# ZnCl2 (single layer): mean nearest-neighbour distance against biaxial strain in its plane

The question is what biaxial strain in its plane brings the mean nearest-neighbour distance of ZnCl2 (single layer) to 2.4505 Å, give or take 0.0020 Å. It is settled by PET-MAD-S 1.6 calculations in UPET. The available settings are -2, -1, 0, +1 and +2 %, and no others.

A first run is made at 0 %. It gives 2.4639 Å.

So far the result is too high. It is known that stretching a crystal usually moves its atoms apart. The search therefore moves to −1 %, which gives 2.4547 Å.

That moved towards the target without reaching it, so the next run goes further, to −2 %. It gives 2.4458 Å.

The search ends without a match. −2 % and −1 % are neighbours among the available settings, and their results bracket 2.4505 Å, yet both fall outside the tolerance. The closer one is −1 %, with 2.4547 Å. Linear interpolation puts the target at about −1.5 %.